Here's a search through 13 crystals that contain fluorine for a formation energy of −1.5673 eV/atom (tolerance 0.1000 eV/atom). Each formation energy is a PBE calculation in Quantum ESPRESSO, done one candidate at a time. The mean atomic mass is already known for every candidate:

```
candidate,structure,mean atomic mass (u)
Co4S5F3,Imm2,37.8
RbHg2BO3F2,R32,64.8
LiScF4,R-3m,21.3
Sb2AsPF,C2/m,73.7
Cs2VTlF6,Fm-3m,63.5
LiFeF4,I4_1/amd,23.1
Li2NbOF5,P3_1,24.2
Na2MnFeF6,C2/m,27.1
SrF2,fluorite,41.9
CdSnF4,R-3m,51.2
Nb3O7F,Cmmm,37.2
MgPd2PtN3F3,Pm,53.1
AgHF2,R-3m,36.7
```

The earlier results for crystals that contain fluorine point to a trend: a higher mean atomic mass mostly goes along with a higher formation energy. That's what guides the choice here.

1. First up: SrF2, with a formation energy of −3.9395 eV/atom.
2. The value falls short, so the search moves to a higher mean atomic mass. Sb2AsPF, with 73.7 u, comes out at −0.4532 eV/atom.
3. The linear estimate from the last two results is a mean atomic mass of about 63.5 u. Cs2VTlF6 comes closest among those left, with 63.5 u, and gives −2.6719 eV/atom.
4. A straight-line fit to the last two points suggests a mean atomic mass of about 68.6 u. That makes RbHg2BO3F2 (64.8 u) the best remaining pick, and it comes out at −1.5135 eV/atom.

It's within the tolerance, so this is the one. Total: four runs.